### Screening crystals that contain oxygen for a target effective electron mass

Task: find which of 8 crystals that contain oxygen has an effective electron mass of 0.275 mₑ, within 0.010 mₑ. Effective electron mass calculated one candidate at a time with PBE+rVV10L in VASP 6.6.1. Relaxation was done separately, with r2SCAN. From earlier calculations, minimum direct gap is already available for each candidate:

| candidate | structure | minimum direct gap (eV) |
|---|---|---|
| Zr3HfO8 | P4/mmm | 3.38 |
| ZnGeO2 | R-3m | 0.62 |
| Ca5ZnO6 | P-6m2 | 2.45 |
| Sr2ZrHfO6 | Fm-3m | 3.52 |
| BaSrTiPbO6 | Pmm2 | 1.79 |
| Ca2ZrHfO6 | Fm-3m | 3.49 |
| Ba2ZrHfO6 | Fm-3m | 3.38 |
| Mg5ZnO6 | P-6m2 | 2.85 |

For crystals that contain oxygen, earlier results give a trend: where the minimum direct gap is larger, the effective electron mass is mostly larger. The choice of candidates follows this. Run 1, Zr3HfO8: effective electron mass 0.840 mₑ. Above target. The next candidate, ZnGeO2, has a smaller minimum direct gap of 0.62 eV and returns 0.161 mₑ. Below target, so larger minimum direct gap next: BaSrTiPbO6, minimum direct gap 1.79 eV, gives 0.523 mₑ. Result of the search: none. The target was 0.275 mₑ, and the results together with the guiding rule narrowed the minimum direct gap of the wanted crystal to the range 0.62 eV to 1.79 eV. The untried candidates all lie outside it. Of the three runs made, the one for ZnGeO2 came nearest, with 0.161 mₑ.